This search asks which of 11 crystals of space group I4/mcm reaches an elastic constant C44 of 11 GPa, within 1 GPa. We use PBEsol in GPAW 26.7.0 and calculate one candidate at a time. For each candidate, the formation energy is known from previous calculations. These values are collected here.

```
candidate,formation energy (eV/atom)
NaGaTe2,-0.574
NaGaSe2,-0.836
AlTlSe2,-0.700
CsInSe2,-0.903
NaGaS2,-0.949
GaTlSe2,-0.532
KInSe2,-0.891
NaAlTe2,-0.648
CuIr2,0.448
InTe,-0.248
NaInTe2,-0.558
```

Earlier results for crystals of space group I4/mcm show that those with a higher formation energy mostly have a higher elastic constant C44. We used this to guide our choice of candidates.

The first candidate is InTe, and its elastic constant C44 comes out as 19 GPa. That is too high. The next candidate should have a lower formation energy, so we choose GaTlSe2, with -0.532 eV/atom, and obtain 15 GPa. From a linear estimate based on the last two results, a formation energy of about -0.816 eV/atom should reach the target. The best match left is NaGaSe2, at -0.836 eV/atom, which gives 13 GPa. This is too high, so we next take a crystal with a lower formation energy: KInSe2, whose formation energy is -0.891 eV/atom. It gives 10 GPa. This is the crystal we were looking for, so the search ends here after four runs.